Which of 10 crystals that contain chlorine has a band gap of 4.7 eV, within 0.2 eV? To answer this, r2SCAN+rVV10 calculations in VASP 6.6.1 were run for one candidate at a time. The calculations used structures relaxed beforehand with r2SCAN. Each candidate's mean atomic mass was available in advance and is tabulated here.

\begin{tabular}{lrr}
\hline
candidate & structure & mean atomic mass (u) \\
\hline
Rb2SnCl6 & Fm-3m & 56 \\
K2TaCl6 & Fm-3m & 52 \\
Rb4ZnHgCl8 & Pm & 64 \\
Ag3SCl2 & Immm & 71 \\
Rb2ICl & P4/mmm & 83 \\
La10Sn6ICl & P-31m & 126 \\
La2B4BrClO8 & P1 & 35 \\
K2BrClO6 & R3m & 29 \\
Pb2NCl & R-3m & 116 \\
CsClO3 & R3m & 43 \\
\hline
\end{tabular}

For crystals that contain chlorine, earlier results indicated that the band gap was mostly smaller when the mean atomic mass was higher. Candidates were picked on that basis.

The first calculation, for Pb2NCl, returned 0.0 eV. Too low. A lower mean atomic mass was sought, and K2TaCl6, at 52 u, gave 0.0 eV. Below target, so the search moved to a lower mean atomic mass: K2BrClO6 (29 u) gave 4.8 eV. With this result inside the tolerance, the crystal was identified and no further candidates were examined. The search used three runs.